## Finding the pressure that gives NbMoO5 (Amm2) the wanted lattice parameter b

I looked for the pressure that brings the lattice parameter b of NbMoO5 (Amm2) to 3.8957 Å, within 0.0020 Å, using CHGNet 0.3.0 in the chgnet package. The calculations can only be done at 0, 2, 4, 6 and 8 GPa. Any answer has to come from that set.

The first setting tried is 0 GPa, which gives 3.9111 Å. The value so far is too high. Since pressure usually shortens the lattice parameters, the next setting to try is 4 GPa, which gave 3.8810 Å. The linear estimate from the last two runs is about 2.0 GPa. I used the nearest available setting, 2 GPa, and got 3.8953 Å. That sits within the tolerance of the target, so no further runs are needed. Total: three runs.

For reference, this table lists every run from above in the order they were done.

| pressure (GPa) | b (Å) |
|---|---|
| 0 | 3.9111 |
| 4 | 3.8810 |
| 2 | 3.8953 |